## Search over biaxial strain in the (100) plane for a target density of Si2SnO6 (C222)

For Si2SnO6 (C222), the biaxial strain in the (100) plane is varied until the density comes to 2.932 g/cm³ within 0.007 g/cm³. Method: MACE-MPA-0, program: MACE 0.3.16. The available settings are limited to -1.5, 0, +1.5 and +3 %.

At 0 %, 3.031 g/cm³ is obtained. Because stretching a crystal usually lowers its density, and the value obtained so far is too high, the search was moved to +3 %. This run gave 2.936 g/cm³. The result lies within the tolerance of the target, so the search was ended after two runs.